# Finding the biaxial strain in the (010) plane at which Al2AsN (Cm) has the desired density

This search concerns Al2AsN (Cm): which biaxial strain in the (010) plane brings its density to 3.833 g/cm³, within 0.005 g/cm³? Each run is a calculation with PBEsol in Quantum ESPRESSO. Only the settings -1, -0.5, 0, +0.5 and +1 % are available for runs.

A first run is made at 0 %. It gives 3.807 g/cm³. It is known that stretching a crystal usually lowers its density. With the current value too low, this points to -0.5 % as the next setting, which gives 3.831 g/cm³. This value meets the tolerance, and no further runs are needed.